Screening point defects in crystals that contain tungsten for a prescribed substitution energy

Among 11 point defects in crystals that contain tungsten, one is to be found whose substitution energy equals 1.713 eV within a tolerance of 0.090 eV. The candidates are calculated one after another, with PET-OMat-S in UPET 0.3.1. The table below lists the change in volume per atom of the candidates, taken from earlier calculations.

```
candidate  crystal structure                                                               defect  change in volume (%)
W3Si5Ge                 Fmm2                                           Ga-doped, cell of 27 atoms                   0.7
WMoN2               P6_3/mmc                                           Mn-doped, cell of 32 atoms                  -0.8
TaWSi2C4                P3m1                                            N-doped, cell of 32 atoms                  -0.8
CrW2MoN4               P-3m1                                           Ni-doped, cell of 32 atoms                   0.4
Pt2WMo                  Pmm2                                           Mn-doped, cell of 32 atoms                  -0.6
Al5CuW2                 Cmmm  Ni-doped, +1.6% biaxial strain in the (110) plane, cell of 32 atoms                  -0.2
NbAl10W                 P312                                           Hg-doped, cell of 48 atoms                   1.2
WB2                 P6_3/mmc                                           Cl-doped, cell of 48 atoms                   2.2
MgW                     Cmmm    Ag-doped, −1% biaxial strain in the (010) plane, cell of 36 atoms                  -0.3
WSiGe                   Cmmm                                           Ga-doped, cell of 36 atoms                   0.5
W4Si7Ge                 Amm2                                           Ga-doped, cell of 24 atoms                   0.8
```

Earlier results for point defects in crystals that contain tungsten show that those with a larger change in volume per atom mostly have a higher substitution energy. This is used to guide the choice of the next candidate. The search is begun with Ni-doped Al5CuW2, for which -0.016 eV is obtained. As the result is too low, Ga-doped W3Si5Ge is taken next, its change in volume per atom of 0.7 % being larger. The calculation gives 0.559 eV. This is too low, so a crystal with a larger change in volume per atom is taken next: Hg-doped NbAl10W, whose change in volume per atom is 1.2 %. It gives 1.762 eV. Since the target of 1.713 eV is met within the tolerance, this crystal is taken as the answer.